We seek, among 10 crystals of space group Fm-3m, one with a maximum zone-centre phonon frequency without LO shift of 587.79 cm⁻¹ (tolerance 30.00 cm⁻¹). Candidates are calculated one by one with PBEsol in GPAW 26.7.0. The following table lists the volume per atom for each candidate, taken from earlier calculations.

```
candidate  volume per atom (Å³)
NaPF6                    15.107
Li3As                    14.300
ZrTiGe2O6                12.397
Rb2MnF6                  16.842
CsGaCl3                  27.681
Ca2ZrPbO6                14.118
Rb2PbCl6                 29.255
Na3P                     20.773
K2CuAsCl6                23.879
WMoO6                    13.641
```

We are guided by earlier results for crystals of space group Fm-3m: where the volume per atom is larger, the maximum zone-centre phonon frequency without LO shift is mostly lower.

Candidate 1 is ZrTiGe2O6, with a maximum zone-centre phonon frequency without LO shift of 888.84 cm⁻¹. Too high, so Na3P is tried next, with its larger volume per atom of 20.773 Å³. Result: 201.85 cm⁻¹. Linearly, the target corresponds to a volume per atom of about 16.067 Å³. Among the remaining crystals, Rb2MnF6, with 16.842 Å³, is nearest. It gives 602.55 cm⁻¹. That is close enough to the target, so this crystal is the answer.